Target band gap of InAgW2O8 (P2/c): scan in biaxial strain in the (001) plane

For InAgW2O8 (P2/c), the biaxial strain in the (001) plane is varied until the band gap is within 0.01 eV of 2.13 eV. All runs use LAK in VASP. Crystal structures were relaxed with r2SCAN before these calculations. The data set contains runs at -2.4, -1.6, -0.8 and 0 % and at no other settings.

The first run, at 0 %, gives 2.34 eV. -0.8 % is run second. The first run used an extreme setting and gave too high a value, which leaves only settings on one side. The value for -0.8 % is 2.28 eV.

A straight line through the last two runs reaches the target at about -2.80 %. The nearest available setting is -2.4 %, which gives 2.13 eV. The result matches 2.13 eV within the tolerance. The search ends after three runs.